Which of 13 crystals that contain potassium has a c-axis thermal expansion coefficient at 300 K of 122 ×10⁻⁶/K, within 2 ×10⁻⁶/K? Candidates are calculated one after another with PET-OMAD-S, run in UPET. Known bulk modulus of the candidates, from previous calculations:

\begin{tabular}{lrr}
\hline
candidate & structure & bulk modulus (GPa) \\
\hline
KHF2 & I4/mcm & 28 \\
K2PtBr4 & P4/mmm & 12 \\
KMgSb & P4/nmm & 23 \\
K3Cu3P2 & R-3m & 28 \\
KInSe2 & I4/mcm & 22 \\
K4CdAsP & R3m & 16 \\
K2PdC2 & P-3m1 & 36 \\
K3Bi & P6\_3/mmc & 11 \\
K4BeP2 & R-3m & 18 \\
K4HgP2 & R-3m & 18 \\
K4ZnP2 & R-3m & 18 \\
KLaO2 & R-3m & 98 \\
K4CdP2 & R-3m & 16 \\
\hline
\end{tabular}

The choice was guided by earlier results for crystals that contain potassium: where the bulk modulus is higher, the c-axis thermal expansion coefficient at 300 K is mostly smaller.

The first candidate is K4ZnP2, with a c-axis thermal expansion coefficient at 300 K of 15 ×10⁻⁶/K. The result is too low, so a crystal with a lower bulk modulus is taken next: K2PtBr4, with 12 GPa. It gives 123 ×10⁻⁶/K. This crystal is the one sought, and the search ends.